The question here is at which biaxial strain in the (001) plane the band gap of Ga2AsCl (Pmn2_1) reaches 0.78 eV, within 0.02 eV. Calculations with WC in GPAW 26.7.0 are used to answer it. The crystal structures had been relaxed beforehand with PBEsol. Calculations are available only at the following settings: -2, -1, 0, +1 and +2 %.

Starting at 0 %, the result is 0.86 eV. The value is above the target, but a single run does not show the direction, so we try −2 % next and obtain 1.06 eV. The last two runs, joined by a straight line, suggest about +0.8 %. We therefore try +1 %, the nearest available setting, which gives 0.74 eV. No available setting reaches the target of 0.78 eV within the tolerance. The neighbouring settings 0 % and +1 % give results on either side of the target, but both fall outside it. The closest is +1 %, with 0.74 eV. A straight line between the two results would reach the target at about +0.7 %.